Calculations with PET-MAD-S 1.6 in UPET seek the biaxial strain in its plane at which the film height of Bi5SbTe8Se (single layer) equals 7.54 Å, within 0.02 Å. Runs can be made at -2, -1, 0, +1 and +2 % only.

At +2 %, the first result is 7.39 Å.

A result that is too low at an extreme setting leaves settings on one side only. The search therefore continued with +1 %. This run gave 7.47 Å.

A linear estimate from the last two runs puts the target near +0.1 %. The closest setting is 0 %, which gives 7.55 Å.

This is close enough to the target. The search took three runs in all.